The question is which biaxial strain in the (001) plane gives Ca2GeO4 (I4/mmm) a density of 4.51 g/cm³, to within 0.01 g/cm³. I answered it with LDA calculations in VASP 6.6.1. Runs are only available at -1.5, -0.75, 0, +0.75 and +1.5 %.

I started at -1.5 % and got 4.60 g/cm³.
Since stretching a crystal usually lowers its density and the value so far is too high, 0 % is the next setting to try. It gives 4.51 g/cm³.
That is within the tolerance, so the search stops here.